# In2CdSe4 (I-4): setting the formation energy by share of Se replaced by S

Using MACE with MACE-MPA-0+D3(BJ), runs for In2CdSe4 (I-4) at different values of share of Se replaced by S are made until the formation energy comes within 0.01 eV/atom of -0.59 eV/atom. Of all possible settings, only 0, 25, 50, 75 and 100 % can be used in a run.

The search starts at 100 %, which gives -0.67 eV/atom. With the starting run at the edge of the range and its value too low, all remaining candidates lie on one side. Result for 50 %: -0.62 eV/atom. Fitting a straight line to the last pair of runs points to about 20 %. At 25 %, the nearest setting on offer, the result is -0.59 eV/atom. Close enough to -0.59 eV/atom. Done after three runs.